Band gap across crystals that contain lead: search for a target value

This search looks for a crystal with a band gap of 0.5 eV, within 0.1 eV, among 15 crystals that contain lead. Each candidate in turn gets a PBEsol calculation in FLEUR. Before these calculations, we relax all crystal structures with r2SCAN.

The table below lists the known mean atomic mass for every candidate.

```
candidate	structure	mean atomic mass (u)
IrPb	NiAs type	199.7
Ni3Pb2S2	R-3m	93.5
ZnPb2O3	C2/m	88.0
Cs2Pb2O3	R-3m	104.0
TiSnPb2O6	Fm-3m	67.7
PbHCl	P4/nmm	81.2
MgPb2TeO6	Fm-3m	66.2
CsPbBr2Cl	P4/mmm	107.1
BaPbO3	Imma	78.5
HgPb2S3	Immm	118.5
NbRhPb	half-Heusler	134.3
CdPb3Te2Se2	R-3m	143.4
Sn2Pb3Se5	C2/m	125.4
SrZrSnPbO6	F-43m	60.1
SnPbTeS	Pmm2	121.4
```

The search draws on earlier results for crystals that contain lead, which show that a higher mean atomic mass mostly comes with a smaller band gap.

1. The first candidate is TiSnPb2O6, with a band gap of 2.6 eV.
2. Since the value is too high, the next choice is NbRhPb, with a higher mean atomic mass of 134.3 u. The calculation returns 0.8 eV.
3. A straight line through the last two results puts the target at a mean atomic mass of about 145.4 u. Of the remaining candidates, CdPb3Te2Se2 comes nearest (143.4 u) and gives 0.5 eV.

This crystal matches the target of 0.5 eV, so no further candidate is needed.